The question: at which pressure does the density of states near the Fermi level of Mg4CuAs3 (P-6m2) reach 0.168 states/eV per atom, within 0.005 states/eV per atom? Calculations with PBEsol in VASP 6.6.1 answer it. Runs are available only at 0, 2, 4 and 6 GPa.

We begin at 4 GPa. The result is 0.251 states/eV per atom. The value lies above the target. One point does not fix the direction. So we try 2 GPa next, which gives 0.185 states/eV per atom.

Right direction, not yet far enough. The run at 0 GPa yields 0.171 states/eV per atom. This falls within the tolerance. No further runs are needed.